Calculations with PET-OMat-S in UPET 0.3.1 are made for one candidate at a time to find which of 14 crystals of space group P3m1 that contain nitrogen has an elastic constant C11 of 446.30 GPa to within 10.00 GPa.

Starting point: formation energy per candidate, from earlier calculations.

\begin{tabular}{lr}
\hline
candidate & formation energy (eV/atom) \\
\hline
AlGa2P2N & -0.373 \\
Ta3NbN2 & -0.829 \\
ZrTi2CN2 & -1.465 \\
Cu2NCl & 0.203 \\
Ti2SiCN2 & -0.963 \\
Al3AsPN & -0.511 \\
ZrHfCrN3 & -1.354 \\
TaNbN & -0.821 \\
AlIn2N3 & -0.358 \\
TiNbV2N4 & -1.169 \\
AlInSbN & -0.009 \\
Ti2MoCN2 & -1.083 \\
Al4GaB7N12 & -0.909 \\
ZrWN & -0.673 \\
\hline
\end{tabular}

Among crystals of space group P3m1 that contain nitrogen, a higher formation energy has mostly gone with a lower elastic constant C11 in earlier results, and the search uses this to choose the next candidate.

1. First candidate: TiNbV2N4. Calculated elastic constant C11: 322.89 GPa.
2. Below target. The next candidate, ZrTi2CN2, has a lower formation energy of -1.465 eV/atom and returns 448.50 GPa.

That matches the target of 446.30 GPa, so this crystal is the one sought. The search is complete after two runs.